### Young's modulus among elemental crystals

Task: among 10 elemental crystals, find one with a Young's modulus of 163.73 GPa, within 20.00 GPa. Each candidate is calculated in turn with LDA in GPAW. Earlier calculations give the mean nearest-neighbour distance of each candidate. The table lists them.

```
candidate,mean nearest-neighbour distance (Å)
Sc (fcc),3.1607
Al (hcp),2.8185
Si (diamond),2.3410
Ge (I4/mmm),2.4273
Ir (fcc),2.6905
C (I4/mmm),1.5065
W (bcc),2.7122
Li (bcc),2.9198
Mn (fcc),2.4265
Re (fcc),2.7248
```

We choose by mean nearest-neighbour distance. For elemental crystals, a larger mean nearest-neighbour distance has mostly gone with a lower Young's modulus.

First candidate: Ge. Result: 94.48 GPa. The result is below the target. We pick a crystal with a smaller mean nearest-neighbour distance. This is Si, at 2.3410 Å. It gives 155.40 GPa. This meets the target. Si has 155.40 GPa.